A search among crystals that contain lithium for a prescribed effective hole mass

Calculations with PBEsol in GPAW are used to identify which of 10 crystals that contain lithium has an effective hole mass of 0.57 mₑ, within 0.02 mₑ. The candidates are treated one at a time. Earlier calculations provide the minimum direct gap for each candidate, as given in the following table.

<table>
<tr><th>candidate</th><th>minimum direct gap (eV)</th></tr>
<tr><td>Li2AlGaTe4 (Pc)</td><td>1.8</td></tr>
<tr><td>LiBiTeSe (Pmn2_1)</td><td>1.0</td></tr>
<tr><td>LiAgCl2 (R-3m)</td><td>2.9</td></tr>
<tr><td>CsLiTe (P4/nmm)</td><td>2.3</td></tr>
<tr><td>Li2HgSnSe3S (Cm)</td><td>0.9</td></tr>
<tr><td>BaLiP (P-62m)</td><td>0.7</td></tr>
<tr><td>BaLi2Se2 (I4/mmm)</td><td>1.5</td></tr>
<tr><td>LiZnP (half-Heusler)</td><td>1.6</td></tr>
<tr><td>LiTeH (Pmc2_1)</td><td>1.9</td></tr>
<tr><td>NaLi2As (Heusler)</td><td>1.6</td></tr>
</table>

In earlier results for crystals that contain lithium, the minimum direct gap and the effective hole mass mostly rise together: a larger minimum direct gap goes with a larger effective hole mass. This is used to select candidates. A first calculation for NaLi2As yields 0.27 mₑ. With the value too low, LiAgCl2 is chosen next for its larger minimum direct gap of 2.9 eV. Its result is 0.96 mₑ. A straight line through the last two results puts the target at a minimum direct gap of about 2.2 eV. Of the remaining candidates, CsLiTe comes nearest (2.3 eV), and it gives 0.70 mₑ. A straight line through the last two results puts the target at a minimum direct gap of about 2.0 eV. Of those left, LiTeH comes nearest (1.9 eV), and it gives 0.57 mₑ. This crystal is the one looked for, and no further candidates need to be examined.